## Locating a crystal with a set lattice parameter c among crystals of space group C222 that contain sulfur

Of 8 crystals of space group C222 that contain sulfur, which reaches a lattice parameter c of 5.90 Å, within 0.01 Å? Calculations with Stillinger-Weber in LAMMPS 22 Jul 2025 answer this, one candidate at a time.

The following table gives the known mean atomic mass of each candidate.

| candidate | mean atomic mass (u) |
|---|---|
| Zn5TeSeS3 | 62.97 |
| Zn3Te2S | 80.57 |
| CdHg2S3 | 101.63 |
| Zn5Te2SeS2 | 72.52 |
| Hg6Te4SeS | 152.08 |
| Hg5TeSe2S2 | 135.26 |
| Cd6TeSeS4 | 84.11 |
| Zn6Te4SeS | 84.48 |

Among crystals of space group C222 that contain sulfur, those with a higher mean atomic mass have mostly had a larger lattice parameter c in earlier results, and the search uses this.

1. For Cd6TeSeS4, the first candidate, the lattice parameter c is 5.96 Å.
2. Too high. Next is a crystal with a lower mean atomic mass: Zn3Te2S, at 80.57 u. It gives 5.90 Å.

That is close enough to the target, and this crystal is the one looked for.